Target: a Fermi velocity of 4.116 ×10⁵ m/s, within 0.008 ×10⁵ m/s, for HfVCN (R3m). Setting varied: biaxial strain in the (0001) plane. Method: WC in SIESTA 5.4.2. The accessible settings are limited to -1.5, -1, -0.5 and 0 %.

Run one, at 0 %: 4.060 ×10⁵ m/s. An extreme setting was tried first and returned a value below the target. The search continues on the one side left, with -1 %, which gives 4.176 ×10⁵ m/s. The linear estimate from the last two runs is about -0.48 %. The closest setting available is -0.5 %, which gives 4.121 ×10⁵ m/s. That result meets the target of 4.116 ×10⁵ m/s within the tolerance. The search stops after three runs.